Finding the pressure at which ZrO2 (fluorite) reaches a chosen density

The question is at which pressure the density of ZrO2 (fluorite) reaches 6.19 g/cm³, to within 0.01 g/cm³. We answer it by calculation with PBE in VASP. We should keep in mind that runs can only be made at the following settings: 0, 2.5, 5, 7.5 and 10 GPa.

A first run at 5 GPa yields 6.23 g/cm³. The value so far is too high. Since pressure raises the density, the next setting should lie on the side this indicates, and so we take 0 GPa, which gives 6.10 g/cm³.

From a linear estimate based on the last two runs, the target should lie near 3.5 GPa. The run at 2.5 GPa, as close as the settings allow, gives 6.17 g/cm³. Here the search ends without a match. The settings 2.5 GPa and 5 GPa are neighbours, and the target of 6.19 g/cm³ falls between their results, but neither result lies within the tolerance. The closer of the two is 2.5 GPa, at 6.17 g/cm³. A straight line between the two results would reach the target at about 3.3 GPa.